Notes on strain along [001] under uniaxial stress and the target density of WMoSn2Se8 (Imm2)

Goal for WMoSn2Se8 (Imm2): find the strain along [001] under uniaxial stress that gives a density of 6.85 g/cm³, to within 0.01 g/cm³. Runs are done in VASP 6.6.1 at the rev-vdW-DF2 level. The available settings are -2.4, -1.2, 0 and +2.4 %, and no others can be run.

At 0 % the result is 6.91 g/cm³. Stretching a crystal usually lowers its density. With the value too high, that points to +2.4 % as the next setting. Result: 6.85 g/cm³. This meets the target of 6.85 g/cm³. Search ends.